Here the pressure is varied until the density of VSi2B (R3m) lies within 0.010 g/cm³ of 4.031 g/cm³. Every run uses PBE and the program VASP 6.6.1. Only the settings 0, 2, 4 and 8 GPa can be computed. Intermediate values are not available.

The first run, at 0 GPa, gives 3.919 g/cm³.

It is known that pressure raises the density. With the present result too low, that points us towards 4 GPa, and the calculation there gives 4.028 g/cm³. This is within the tolerance, so the search stops here.